Target: a minimum direct gap of 3.444 eV, with a tolerance of 0.200 eV, from a pool of 12 crystals of four elements. We calculate candidates one by one with PBEsol in Quantum ESPRESSO. Earlier calculations provide the formation energy for every candidate, listed in the following table.

| candidate | structure | formation energy (eV/atom) |
|---|---|---|
| YInSeS | R3m | −1.3508 |
| Zr2SiGeO8 | I-4m2 | −2.9380 |
| KZr2BiO6 | P4/mmm | −2.5863 |
| Na2MgC2O6 | R-3 | −1.9526 |
| Rb2SnPbI6 | P4/mmm | −1.0856 |
| Ga2InAsP2 | Cm | −0.3059 |
| LaTaPb2O6 | C2/m | −2.3633 |
| Be2Cd4Te5Se | Pmm2 | −0.3458 |
| YGa2InN4 | P2/m | −0.4588 |
| Li2NbPO6 | R3 | −2.3495 |
| SrLi4Se2I2 | P4/mmm | −1.3755 |
| CaLaScO4 | I4mm | −2.8159 |

For crystals of four elements, earlier results point to a pattern: when the formation energy is higher, the minimum direct gap is mostly smaller. We choose candidates with that in mind.

First up is Rb2SnPbI6, which gives 0.562 eV.

Below the target, so a lower formation energy is next: Zr2SiGeO8 with −2.9380 eV/atom. Result: 4.880 eV.

A straight line through the last two results puts the target at a formation energy of about −2.3220 eV/atom. The nearest remaining candidate is Li2NbPO6, at −2.3495 eV/atom, and it gives 3.413 eV.

This is the crystal we were after, found after three runs.